The aim here is to find the strain along [010] under uniaxial stress at which Al4CoNi2Cu (Pmmm) has a uniaxial stress of 1.148 GPa, give or take 0.200 GPa. Each run uses PBEsol in VASP. The available settings are limited to -2, -1, +1 and +2 %.

First up is +2 %, giving 2.028 GPa.

The value so far is too high. Since more stretching needs more tensile stress, the next run uses -1 %, which gives -1.126 GPa.

A linear estimate from the last two runs points to about +1.2 %. The closest setting we can use is +1 %, and it gives 1.075 GPa.

That is within tolerance of the target, so the search stops here after three runs.